This section follows a search through 9 crystals of space group R32 that contain nitrogen for a bulk modulus of 311.1 GPa, with a tolerance of 7.0 GPa, where each candidate was calculated in turn with MACE-MPA-0 in MACE 0.3.16.

For each candidate, the mean nearest-neighbour distance is already known from previous calculations and is shown below.

| candidate | mean nearest-neighbour distance (Å) |
|---|---|
| Ta2WN3 | 2.2035 |
| Nb3CN2 | 2.2448 |
| CrMo2N3 | 2.0980 |
| W2MoN3 | 2.1651 |
| Zr3CN | 2.2944 |
| Ta3C2N | 2.2521 |
| Hf3CN | 2.2596 |
| Ta2MoN3 | 2.2106 |
| TaNb2N3 | 2.2281 |

For crystals of space group R32 that contain nitrogen, previous results indicate that the bulk modulus is mostly lower when the mean nearest-neighbour distance is larger, and the search made use of this. The search begins with Nb3CN2, which gives a bulk modulus of 340.3 GPa. Being too high, the result leads to Ta3C2N, a candidate with a larger mean nearest-neighbour distance of 2.2521 Å. Its calculation gives 313.1 GPa. This crystal meets the target within the tolerance and ends the search.